We want to find the biaxial strain in the (0001) plane at which ReO3 (P6_322) has a mean nearest-neighbour distance of 1.902 Å, allowing 0.001 Å either way. Each run is a calculation with PBEsol in the unnamed plane-wave code. Runs are available at -3, -1.5, 0, +1.5 and +3 % and at no other settings.

To begin, we try 0 %. The result is 1.888 Å. The value so far is too low. We know that stretching a crystal usually moves its atoms apart, so the next setting to try is +3 %. It gives 1.901 Å. That result is close enough to 1.902 Å, and we can stop.